## The density of TaW6 (C2/m) as a function of biaxial strain in the (001) plane: work so far

We want to find the biaxial strain in the (001) plane at which the density of TaW6 (C2/m) comes to 18.75 g/cm³, to within 0.02 g/cm³, using CHGNet 0.3.0 calculations in the chgnet package. We can run the calculation at -3.6, -2.4, -1.2 and 0 %, but not at settings between these values.

Our first calculation was done at 0 %. It gives 18.54 g/cm³. Our current value was too low. Physics helps here: stretching a crystal usually lowers its density. That fixes the side of the next setting, -2.4 %, and the run there gave 18.75 g/cm³. The value is within the tolerance, and we stopped the search at this point, after two runs in total.